Among 12 crystals that contain strontium, a crystal with an elastic constant C44 of 29.40 GPa, within 3.00 GPa, is sought. Candidates are calculated one after the other with PBEsol in CP2K 2026.2.

For each candidate, the formation energy has been determined in earlier calculations. These values are collected in the table below.

\begin{tabular}{lrr}
\hline
candidate & structure & formation energy (eV/atom) \\
\hline
SrAg2S2 & I4\_1/amd & -0.8893 \\
SrSiO3 & cubic perovskite & -2.8583 \\
BaSr3Sb2O & I4mm & -1.6075 \\
SrAlSnH & P3m1 & -0.4533 \\
SrPtSi3 & I4mm & -0.7419 \\
SrSnPCl & R3m & -1.2268 \\
K5Sr2Bi3 & I4/mmm & -0.5240 \\
Sr3PCl3 & Pm-3m & -2.0386 \\
SrSnO3 & cubic perovskite & -2.1532 \\
Cs5Sr2Bi3 & I4/mmm & -0.5083 \\
Sr3Ga & Fm-3m & 0.0099 \\
Sr3ZnO4 & Pm-3m & -2.2601 \\
\hline
\end{tabular}

In choosing candidates, use is made of earlier results for crystals that contain strontium, in which a lower elastic constant C44 was mostly found where the formation energy was higher.

1. A first calculation was made for Sr3Ga, giving 8.67 GPa.
2. The value is too low. The search moves to a lower formation energy. For SrAlSnH, with -0.4533 eV/atom, the result is 30.32 GPa.

This crystal is therefore taken to be the one sought, and the search is concluded after two runs.